At what biaxial strain in the (001) plane does the strain normal to the plane of ZnCd2SeS2 (I-4m2) come to -1.4 %, within 0.1 %? The runs below, done with LDA in SIESTA 5.4.2, answer this. Keep in mind that we can run it at -1, -0.5, +0.5 and +1 %, and at no other setting.

The first run, at +0.5 %, gave -0.7 %. Up to now the value is too high. It is known that a crystal that is stretched in a plane usually gets thinner across it. Following that, the search moves on to +1 %, where the result is -1.4 %. This result is close enough to -1.4 %, so no further runs are needed. The search took two runs in total.